Choosing the share of Te replaced by Se at which Cd5HgTe3S3 (Pm) attains a required lattice parameter a

We want the share of Te replaced by Se at which Cd5HgTe3S3 (Pm) has a lattice parameter a of 7.332 Å, within 0.009 Å. To find it, runs are made with revPBE+D3(BJ) in SIESTA 5.4.2. Only the settings 0, 33.3, 66.7 and 100 % are available for calculation.

We begin at 33.3 %, which gives 7.450 Å.

The value is too high. A single run cannot tell us in which direction to move, so we try 66.7 % next, which gives 7.382 Å.

A straight line through the last two runs reaches the target at about 91 %. The nearest available setting is 100 %, which gives 7.328 Å.

That is close enough to the target to count, and the search ends here.